The question is which of 11 crystals that contain palladium reaches a mean nearest-neighbour distance of 2.311 Å, within 0.010 Å. Candidates are calculated one after another using PBEsol in VASP.

Candidates with their known mean atomic mass:

```
candidate   structure  mean atomic mass (u)
Ti3Ga2Pd3B       Amm2                  68.1
CoPd6PtSi8         Pm                  69.8
Cs2Pd2PtS4       Fmmm                  89.1
BaPdTe         I4_1md                 123.8
Cu2AgPd        P4/mmm                  85.3
CoCuPdPt         Pmmm                 106.0
Pd3PtGe4           Pm                 100.6
PdSb3            Im-3                 117.9
CoPdSi4          R-3m                  46.3
Ni2PdPt          Cmmm                 104.7
MnCoPd3Pt3      P-4m2                 127.3
```

Among crystals that contain palladium, a higher mean atomic mass has mostly gone with a larger mean nearest-neighbour distance in earlier results, so that guides which candidate to try. Pd3PtGe4 is calculated first and gives 2.484 Å. The value lies above the target. A lower mean atomic mass is called for, and CoPd6PtSi8, at 69.8 u, gives 2.391 Å. Since the value is too high, Ti3Ga2Pd3B is tried next for its lower mean atomic mass of 68.1 u. It gives 2.433 Å. For Ti3Ga2Pd3B the value moved away from the target, against the rule of thumb. The mean atomic mass alone does not decide, and the search continues. Since the value is too high, CoPdSi4 is tried next for its lower mean atomic mass of 46.3 u. It gives 2.317 Å. Found after four runs: this crystal is within the tolerance of the target value.